The target is a density of 3.319 g/cm³, within 0.400 g/cm³. There are 12 crystals of space group C222 to choose from. Each is calculated in turn with PBEsol in VASP. For each candidate, the known mean atomic mass is shown in the table.

| candidate | mean atomic mass (u) |
|---|---|
| Ta3Si2Ge4 | 98.84 |
| MnFe2Ni5 | 57.51 |
| Al3SbAs2 | 58.76 |
| Sc2GeSnSb2Te8 | 110.40 |
| Ta2NbAl6 | 68.52 |
| NiAuSn8 | 120.53 |
| Cd2TeSe | 107.85 |
| AuPtGe8 | 97.31 |
| ZnBe2H6 | 9.94 |
| MgZn2S3 | 41.87 |
| AlSi2S6 | 30.61 |
| CdAuPb8 | 196.70 |

Among crystals of space group C222, a higher mean atomic mass mostly goes with a higher density. This follows from earlier results and guides the search.

We start with Ta2NbAl6, which gives 6.887 g/cm³. This is too high, so the next candidate has a lower mean atomic mass: ZnBe2H6, with 9.94 u. It gives 1.707 g/cm³. By a linear estimate, the target needs a mean atomic mass of about 28.17 u. Among the remaining crystals, AlSi2S6 is closest at 30.61 u. Its result is 1.861 g/cm³. The result is below the target. The next choice is Al3SbAs2, with a higher mean atomic mass of 58.76 u. It gives 3.914 g/cm³. A straight line through the last two points suggests a mean atomic mass of about 50.60 u. The candidate left that comes nearest is MnFe2Ni5, with 57.51 u. It gives 8.799 g/cm³. For MnFe2Ni5, the value moved away from the target. The rule of thumb fails here, and the mean atomic mass alone does not decide the result. The search continues. Since the value is too high, we move to a lower mean atomic mass. The candidate is MgZn2S3 (41.87 u), which gives 3.426 g/cm³. This crystal meets the target. The search took six runs.